A search among crystals of space group Pm-3m for a prescribed Young's modulus

We search 10 crystals of space group Pm-3m for one with a Young's modulus of 350.87 GPa within 10.00 GPa, calculating Young's modulus with PET-MAD-S 1.6 in UPET for one candidate at a time. The mean nearest-neighbour distance of the candidates, known from previous calculations, is listed below.

| candidate | mean nearest-neighbour distance (Å) |
|---|---|
| CsRb3F4 | 2.871 |
| Sc3AgN | 2.377 |
| Y4PSe3 | 2.869 |
| Mg8SiGe3 | 2.748 |
| Sc3ZrN4 | 2.256 |
| HfTa3C4 | 2.249 |
| Mg3CdO4 | 2.194 |
| As | 2.712 |
| Hf3CdN4 | 2.283 |
| TaV3C4 | 2.128 |

The selection is guided by earlier results for crystals of space group Pm-3m: in these, the Young's modulus mostly falls as the mean nearest-neighbour distance rises.

For Sc3ZrN4, the first candidate, the calculated Young's modulus is 409.16 GPa. Since the result is too high, the next candidate has a larger mean nearest-neighbour distance. Sc3AgN, with 2.377 Å, gives 173.01 GPa. A straight line through the last two results places the target at a mean nearest-neighbour distance of about 2.286 Å. The closest remaining candidate is Hf3CdN4 (2.283 Å), which gives 356.41 GPa. With this result, the crystal matching the target of 350.87 GPa is found.